The aim is to establish the biaxial strain in the (001) plane for which the strain normal to the plane of NbAlFe2 (Heusler) lies within 0.090 % of -0.411 %. To this end, runs at several settings were made with PET-OMat-S in UPET. It should be understood that results can be obtained solely at -1.5, -0.75, +0.75 and +1.5 %.

A first calculation at -1.5 % yields 0.892 %.

At this stage the result is too high. It is known that a crystal that is stretched in a plane usually gets thinner across it, and the search therefore moves to +0.75 %, where the value is -0.427 %. The deviation from the target is within the tolerance, and the search ends here.